This search goes through 8 crystals of space group R3 that contain phosphorus one at a time, calculating the mean nearest-neighbour distance with PBE in VASP 6.6.1, until one reaches 2.3623 Å within 0.0300 Å. Each candidate's mean atomic mass is already on hand and is given in the table below.

```
candidate       mean atomic mass (u)
CsNiP3O9                       30.61
CdFeCoSb2P6O24                 29.73
Al2InP3                        43.62
Na3PH6O7                       12.82
AlGa2P3                        43.23
TaNbMoP3                       77.12
MnFeP2O6                       26.87
Ga2InP3                        57.86
```

Among crystals of space group R3 that contain phosphorus, a higher mean atomic mass has mostly gone with a larger mean nearest-neighbour distance in earlier results. The search uses this as a guide.

Starting with Ga2InP3: 2.4133 Å. Above target, hence a candidate with a lower mean atomic mass: Al2InP3, with 43.62 u, giving 2.4091 Å. Too high. Moving to a lower mean atomic mass, we try AlGa2P3 (43.23 u), which gives 2.3810 Å. This is the crystal we were looking for, so the search stops here.